Problem: find the share of Ga replaced by Al for which the lattice parameter a of GaInSb2 (C222) equals 6.383 Å within a tolerance of 0.001 Å. Calculations use PBEsol in CP2K. Consider only 0, 33.3, 66.7 and 100 %, since runs at any other setting are not possible here.

The run at 0 % returns 6.366 Å. The first value is too low, and it was obtained at an end of the range. Only one direction is left. Setting 33.3 % gives 6.377 Å. A linear estimate based on the last two runs gives about 51 %. At 66.7 %, the nearest available setting, the result is 6.383 Å. The tolerance is satisfied, and the search is complete.